Calculations with rVV10 in the unnamed plane-wave code are used to locate the strain along [1-100] under uniaxial stress at which GaSe (R3m) has a band gap of 0.457 eV, within 0.010 eV. Calculations are available only at -2, -1, 0 and +1 %.

The initial run is made at 0 % and gives 0.306 eV. This is too low, and a single run does not show which direction raises it, so a second run is made at -2 %. It gives 0.463 eV. This meets the target 0.457 eV within the tolerance, and no further run is needed. The runs, interpolated, suggest that exactly 0.457 eV corresponds to about -1.92 %.